The aim is to find the thickness of a film with (11-20) faces at which MgHgTeSe (R3m) has an electron affinity of 4.03 eV, within 0.03 eV. Each run is a PBEsol calculation in VASP. Only 4.4, 6.7, 8.9 and 11.1 Å are possible as settings for the runs.

The search starts at 11.1 Å. The result is 4.38 eV.

The result of the first run, taken at an end of the available settings, is too high. This leaves the settings on one side only. With 6.7 Å, the calculation gives 4.01 eV.

That lies within the tolerance around the target of 4.03 eV. The search stops here.